Target: a mean nearest-neighbour distance of 2.468 Å (within 0.003 Å) for Si11Sn (C222). The pressure is varied and each setting is calculated with PET-OMat-S in UPET 0.3.1. The entries for this crystal cover 0, 3, 6 and 12 GPa and no other settings.

Starting at 12 GPa, the run gives 2.422 Å. The current result is too low, and pressure usually brings the atoms closer together. The search therefore moves to 6 GPa. This gives 2.453 Å.

Drawing a straight line through the last two runs puts the target near 3.1 GPa. The closest available setting is 3 GPa, which gives 2.470 Å. This is within the tolerance of the target, and the search ends after three runs.